Finding the biaxial strain in the (0001) plane that gives MoSiC2 (P3m1) the wanted strain normal to the plane

The goal is a strain normal to the plane of 0.4 % for MoSiC2 (P3m1), with a tolerance of 0.1 %, and the setting we vary is the biaxial strain in the (0001) plane. Each run is a PET-OMat-S calculation in UPET. Runs exist for -1.5, -0.75, +0.75 and +1.5 %. Those are the only settings we can pick from.

So first we try -1.5 %. That gives 0.9 %.

The current value is too high. It is known that a crystal that is stretched in a plane usually gets thinner across it. Following that, the next setting is -0.75 %, with a result of 0.4 %. So the result falls within the tolerance, and the search is finished after two runs.